Task: among 12 crystals that contain titanium, find one with a minimum direct gap of 2.6 eV, within 0.1 eV. I compute one candidate at a time, using revPBE in Quantum ESPRESSO. I relaxed all crystal structures with PBEsol before these calculations.

The mean atomic mass of each candidate is already known:

```
candidate	mean atomic mass (u)
TiO2 (P4_2/nmc)	26.62
TiO2 (P3_121)	26.62
BaTi2PbO6 (P4mm)	53.63
ZrTi3O8 (C222)	30.23
ZrTiO4 (I-4m2)	33.85
Hf2TiSiO8 (I-4m2)	46.74
TiSnO3 (Amm2)	42.91
TiSi3O8 (P3m1)	21.68
ZrTiPb2O6 (Amm2)	64.95
TiO2 (P6_222)	26.62
HfTiO4 (P-4m2)	48.39
HfTi3O8 (Cmmm)	37.51
```

Previous results for crystals that contain titanium link mean atomic mass and minimum direct gap. Those with a higher mean atomic mass mostly have a smaller minimum direct gap, and I choose on that basis.

The first calculation, for ZrTi3O8, gives 2.3 eV.

Below target. The next choice is TiO2 (P4_2/nmc), with a lower mean atomic mass of 26.62 u, giving 2.5 eV.

This crystal meets the target. Done after two runs.